Finding the right work function among films that contain copper

We look for a work function of 4.545 eV, within 0.040 eV, among 13 films that contain copper. The work function is calculated with PBEsol in GPAW 26.7.0, one candidate at a time.

Here is the mean nearest-neighbour distance of each candidate, as found in earlier calculations.

| candidate | crystal structure | film | mean nearest-neighbour distance (Å) |
|---|---|---|---|
| Al3Cu(010) | C2/m | 4.2 Å | 2.64 |
| CuAu3Sn4(100) | C2/m | 16.1 Å | 2.67 |
| Cu2GeSe4(101) | I-42m | 4.8 Å | 2.29 |
| Zr2Cu(110) | I4/mmm | 4.5 Å | 2.62 |
| CuPdSn2(010) | Pnnm | 10.6 Å | 2.63 |
| Al6Cu(100) | C2/m | 16.8 Å | 2.69 |
| Fe5Cu2(110) | – | 14 Å, Cu at the surface | 2.42 |
| ZrTiCu(001) | – | 11 Å, Ti at the surface | 2.69 |
| CuIrGe2(010) | Pnnm | 9.8 Å | 2.45 |
| Cu6Ag(001) | C2/m | 5.7 Å | 2.49 |
| CoCu2(11-20) | CdI2 type | 6.2 Å | 2.40 |
| LaCu2Si2(100) | I4/mmm | 6.2 Å | 2.51 |
| Al2CoCu(110) | P4/mmm | 8.1 Å | 2.44 |

Earlier results for films that contain copper show that those with a larger mean nearest-neighbour distance mostly have a smaller work function. We use this to guide the choice. We begin with Fe5Cu2(110) and get 4.835 eV. That is too high. So next we pick a crystal with a larger mean nearest-neighbour distance: LaCu2Si2(100), at 2.51 Å. It gives 3.927 eV. A straight line through the last two results puts the target at a mean nearest-neighbour distance of about 2.45 Å. Of the crystals left, CuIrGe2(010) comes nearest, at 2.45 Å. It gives 4.551 eV. That is close enough to 4.545 eV. This crystal is the one we wanted.